## Target band gap of SiC (zinc blende) via control of thickness of a hydrogen-capped film with (110) faces

Objective: find the thickness of a hydrogen-capped film with (110) faces at which the band gap of SiC (zinc blende) reaches 1.680 eV within 0.050 eV. Each run is a PBEsol calculation in Quantum ESPRESSO. Runs are available only at the following settings: 4.6, 7.7, 10.8 and 13.9 Å.

First run: setting 4.6 Å, result 2.558 eV. The initial run, at the outermost available setting, gave a value that is too high. One side of the range is left. 7.7 Å is tried next and yields 1.940 eV. The change was in the right direction but too small. Continuing to 10.8 Å gives 1.687 eV. This value lies within the tolerance around the target of 1.680 eV, so the search stops here.

Summary of all runs, in the order carried out:

| thickness (Å) | band gap (eV) |
|---|---|
| 4.6 | 2.558 |
| 7.7 | 1.940 |
| 10.8 | 1.687 |